Controlling the mean nearest-neighbour distance of Si3Sn (R3m) through the share of Si replaced by Ge

The question addressed here was at which share of Si replaced by Ge the mean nearest-neighbour distance of Si3Sn (R3m) would equal 2.4920 Å to within 0.0040 Å. It was answered with PBE calculations in GPAW 26.7.0. The grid of settings comprised 0, 33.3, 66.7 and 100 % only.

The first run, at 0 %, gave 2.4318 Å.

Since the result from the extreme setting used first was too low, all remaining candidates lay on one side of it. The run with 33.3 % followed and yielded 2.4830 Å.

The change was in the right direction but insufficient. Continuing to 100 % gave 2.5475 Å.

The target lay between the results at 33.3 % and 100 %, so the next run was made at 66.7 %, between them. It gave 2.4934 Å.

This lay close enough to the target of 2.4920 Å, and the search stopped after four runs.